## A search among crystals that contain aluminium for a given band gap

This page tracks a search through 11 crystals that contain aluminium for a band gap of 3.815 eV within 0.200 eV, with each candidate calculated separately in VASP at the r2SCAN level. Before these calculations, all structures were relaxed with PBEsol.

The following table lists the mean atomic mass of all candidates, which is already available.

```
candidate,mean atomic mass (u)
AlInS3 (Cm),47.60
AlH3 (Pnnm),7.50
Al2O3 (Ia-3),20.39
AlGa3Sb4 (R3m),90.40
Gd2AlGaO6 (R3),50.72
AlGaO3 (R-3c),28.94
Al6Cu2Ru (I4/mmm),43.34
AlWN2 (P3m1),59.71
LaScAlBiO6 (I-4),51.58
AlCu5AgSn (R3m),71.41
MgAlGaO4 (Imma),26.43
```

Since earlier results for crystals that contain aluminium show that those with a higher mean atomic mass mostly have a smaller band gap, we let the mean atomic mass guide which candidate comes next.

For LaScAlBiO6, the first candidate, the calculation yields 2.765 eV. Because the result is too low, we choose Al6Cu2Ru next, whose mean atomic mass of 43.34 u is lower. Its value is 0.000 eV. The value for Al6Cu2Ru moved against the expected direction, so the mean atomic mass is not all that counts here. We proceed with the remaining candidates. Because the result is too low, we choose AlH3 next, whose mean atomic mass of 7.50 u is lower. Its value is 3.781 eV. This crystal meets the tolerance, and the search closes after three runs.